**Finding the biaxial strain in the (0001) plane that gives Sn2Se3S (P3m1) a set volume per atom**

We look for the biaxial strain in the (0001) plane that brings the volume per atom of Sn2Se3S (P3m1) to 23.53 Å³, to within 0.02 Å³, with LDA calculations run in SIESTA. Runs can be done only at -1, 0, +1 and +2 %.

At 0 %, the first result is 23.70 Å³.

So far the result is too high, and stretching a crystal usually gives it more volume. The search therefore moves to −1 % and obtains 23.54 Å³. That meets the target 23.53 Å³ within the tolerance. Search complete after two runs.